# Screening films with (11-20) faces by ionisation energy

Of 8 films with (11-20) faces, we looked for one with an ionisation energy of 4.831 eV to within 0.070 eV, calculating the ionisation energy with PBEsol+D3(BJ) in VASP for one candidate at a time. All structures had first been relaxed with r2SCAN.

The table below lists the band gap of each candidate from earlier calculations.

| candidate | crystal structure | film | band gap (eV) |
|---|---|---|---|
| Al2GaAs3(11-20) | P3m1 | 8.0 Å | 1.073 |
| ZnSe(11-20) | wurtzite | 6.1 Å | 2.272 |
| Si2Ge2SnC(11-20) | P3m1 | 3.8 Å | 0.630 |
| CaBe2As2(11-20) | P-3m1 | 7.7 Å | 1.335 |
| CaCd2P2(11-20) | P-3m1 | 8.6 Å | 0.695 |
| CaSb2O6(11-20) | P-31m | 10.6 Å | 1.920 |
| AlBN2(11-20) | R3m | 7.1 Å | 1.999 |
| Zn2BeSe2S(11-20) | P3m1 | 3.8 Å | 3.109 |

For films with (11-20) faces, a larger band gap had mostly come with a higher ionisation energy in earlier results, so the search followed that trend.

The first candidate was Zn2BeSe2S(11-20), with an ionisation energy of 6.195 eV. This was too high, so the next candidate had a smaller band gap: AlBN2(11-20), at 1.999 eV. It gave 4.865 eV. This was the crystal being looked for, and the search ended there.